The question is at which pressure the minimum optical phonon frequency of SrWO4 (I4_1/a) reaches 55 cm⁻¹, within 1 cm⁻¹. Calculations with PET-OMAD-S in UPET answer it. Runs are available only at 0, 2, 4, 6 and 8 GPa.

The first setting is 0 GPa. It gives 65 cm⁻¹.
The starting setting was the most extreme one available. Its value exceeded the target. Settings on the far side do not exist, so the search moved the other way. With 4 GPa, the value is 61 cm⁻¹.
From a straight line through the last two runs, the target lies at about 10.0 GPa. At 8 GPa, the nearest setting, the result is 55 cm⁻¹.
The target of 55 cm⁻¹ is reached within the tolerance. The search ends here after three runs.